## The density of states near the Fermi level of crystals that contain tantalum compared with a target value

Which of 12 crystals that contain tantalum has a density of states near the Fermi level of 0.302 states/eV per atom, within 0.010 states/eV per atom? The density of states near the Fermi level is calculated for one candidate at a time, with HSE06 in VASP. Prior to these calculations, all structures were relaxed with r2SCAN. Known values of the mean atomic mass for the candidates are given in the following table.

<table>
<tr><th>candidate</th><th>structure</th><th>mean atomic mass (u)</th></tr>
<tr><td>TaPd</td><td>P4/mmm</td><td>143.69</td></tr>
<tr><td>Ta2Al3Ni</td><td>R-3m</td><td>83.59</td></tr>
<tr><td>TaRh</td><td>P4/mmm</td><td>141.93</td></tr>
<tr><td>TaNbC</td><td>P3m1</td><td>95.29</td></tr>
<tr><td>TaWSiC</td><td>R3m</td><td>101.22</td></tr>
<tr><td>BaTa2PbO6</td><td>P4/mmm</td><td>80.24</td></tr>
<tr><td>ZrTa3Si3Ge</td><td>Pm</td><td>98.87</td></tr>
<tr><td>Ta2Al3</td><td>I4/mmm</td><td>88.57</td></tr>
<tr><td>Ti2TaSiC4</td><td>P3m1</td><td>44.10</td></tr>
<tr><td>TaCo3</td><td>Cu3Au type</td><td>89.44</td></tr>
<tr><td>TaNbWC3</td><td>P3m1</td><td>82.29</td></tr>
<tr><td>TiTaCN</td><td>R3m</td><td>63.71</td></tr>
</table>

Earlier results for crystals that contain tantalum show that those with a higher mean atomic mass mostly have a higher density of states near the Fermi level. This was used to guide the choice of candidates.

ZrTa3Si3Ge is calculated first. A density of states near the Fermi level of 0.379 states/eV per atom is obtained. The last value lies above the target. Moving to a lower mean atomic mass, TaNbWC3 (82.29 u) is calculated, and 0.309 states/eV per atom is obtained. The target 0.302 states/eV per atom is thereby met, so this crystal was taken as the one looked for.